### Finding a crystal with a set minimum direct gap among crystals that contain antimony

Which of 8 crystals that contain antimony had a minimum direct gap of 0.862 eV, within 0.040 eV? We calculated one candidate after another with PBE0 in VASP. Before these calculations, the crystal structures were relaxed with PBE. Each candidate's mean atomic mass, known beforehand, is listed here.

| candidate | structure | mean atomic mass (u) |
|---|---|---|
| Al3SbAs2 | Cm | 59 |
| AlGa4Sb5 | Imm2 | 91 |
| In2SbP | P-4m2 | 96 |
| AlGa6Sb7 | Cm | 93 |
| TaSbO5 | I4mm | 55 |
| GaSbTe3 | Cc | 115 |
| Ga2SbP | P-4m2 | 73 |
| TaPb2SbS6 | C2/m | 91 |

In earlier results for crystals that contain antimony, the minimum direct gap was mostly smaller when the mean atomic mass was higher. The candidates were chosen with this in mind.

The minimum direct gap of AlGa4Sb5, the first candidate, was 1.242 eV. Since the result was too high, we chose In2SbP, with a higher mean atomic mass of 96 u. It gave 0.846 eV. This was the crystal the search had been looking for, found after two runs.